Search of films with (110) faces for a given electron affinity

Which of 10 films with (110) faces has an electron affinity of 2.52 eV, within 0.07 eV? Candidates are calculated one by one with HSE06@PBE in GPAW. Structures were relaxed beforehand with PBEsol. Band gap of the candidates, from earlier calculations:

```
candidate      crystal structure                     film  band gap (eV)
ZnSnP2(110)                I-42d                    7.9 Å          1.320
In2SbP(110)                    –   8 Å, Sb at the surface          0.985
GaInP2(110)                I-42d                    8.0 Å          1.938
SiC(110)             zinc blende         10.8 Å, H-capped          2.751
AlN(110)             zinc blende                   18.6 Å          4.093
MgF2(110)                 rutile                   13.1 Å          8.245
B3AsP2(110)                    –  10 Å, As at the surface          1.280
AlAs(110)            zinc blende                   10.0 Å          1.377
RbH(110)               rock salt                   10.5 Å          3.085
Mg2As2O7(110)               C2/m                    5.1 Å          5.319
```

For films with (110) faces, a larger band gap has mostly gone with a smaller electron affinity in earlier results. That trend steers the selection.

1. GaInP2(110) is run first and gives 3.75 eV.
2. The result is above target, so AlN(110), with a larger band gap of 4.093 eV, is next. It gives 2.53 eV.

Target met. This crystal ends the search after two runs.